Goal: an ionisation energy of 5.1 eV, with a tolerance of 0.1 eV. Candidates: 10 films with (11-20) faces. Method: PBE+D3 in CP2K 2026.2, one crystal per run. Geometries were taken from PBE relaxations done before these calculations.

Candidates and their band gap, from earlier calculations:

\begin{tabular}{lrrr}
\hline
candidate & crystal structure & film & band gap (eV) \\
\hline
Zn6Cd2SeS7(11-20) & – & 8 Å, Se at the surface & 2.247 \\
CaGa2P2(11-20) & P6\_3/mmc & 3.9 Å & 0.670 \\
Ga2AsP(11-20) & R3m & 4.0 Å & 1.776 \\
LiGaAsI(11-20) & R3m & 8.3 Å & 1.368 \\
Al3Ga2As2P3(11-20) & R3m & 7.9 Å & 1.282 \\
LiMgH3(11-20) & R3c & 9.9 Å & 3.129 \\
LaLuO3(11-20) & P3m1 & 7.5 Å & 2.760 \\
Ga2SbP(11-20) & P3m1 & 6.2 Å & 0.409 \\
ZnGeO3(11-20) & R3c & 5.1 Å & 1.377 \\
Li3P(11-20) & P6\_3/mmc & 4.2 Å & 0.897 \\
\hline
\end{tabular}

Earlier results for films with (11-20) faces show that a larger band gap mostly goes with a higher ionisation energy. This guides the choice. A first run on Zn6Cd2SeS7(11-20) returns an ionisation energy of 6.1 eV. To bring the value down, the next candidate has a smaller band gap: LiGaAsI(11-20) (1.368 eV). It returns 5.1 eV. The search ends here, after two runs. This crystal is the one sought.